At what thickness of a film with (100) faces does the band gap of KLi2PS4 (I-42m) come to 2.390 eV, within 0.020 eV? This is answered by calculations with PBE, carried out in GPAW 26.7.0. Within this data set, results can only be looked up at 6.5, 9.8, 13 and 16.3 Å.

The first run, at 6.5 Å, gives 2.726 eV. The first run used a setting at one end of the available range, and its value came out too high. Only settings on one side of it remain, so the next run uses 13 Å. It gives 2.463 eV. Since the last step did not go far enough, 16.3 Å is tried next, and it gives 2.391 eV. This is within the tolerance, and the search ends after three runs.